Which of 12 crystals that contain lead has a minimum direct gap of 1.3 eV, within 0.1 eV? The minimum direct gap is calculated with TASK in GPAW, one candidate at a time. All calculations used structures relaxed beforehand with rev-vdW-DF2. The following table gives the known mean atomic mass of every candidate.

```
candidate  structure  mean atomic mass (u)
PbSnS2        Pmc2_1                    98
MgPbSe2         P3m1                    97
PbSnS2            Cm                    98
SnPbO2          P4mm                    89
ZnPbSe2         P3m1                   108
Pb4TeSeS2       Pmm2                   137
HgPbSe2         P3m1                   141
CdPbSe2         P3m1                   119
PbSnS2          R-3m                    98
Pb8Se7S         Amm2                   140
ZnPbNCl         P3m1                    81
Pb2SeS        P4/nmm                   131
```

Earlier results show a trend for crystals that contain lead. Those whose mean atomic mass is higher mostly have a smaller minimum direct gap, and this guides the selection.

The search begins with ZnPbNCl, which gives 3.0 eV. Above target, so the search moves to Pb2SeS, with a higher mean atomic mass (131 u), and obtains 1.3 eV. This crystal fits the requirement within the tolerance, which completes the search after two runs.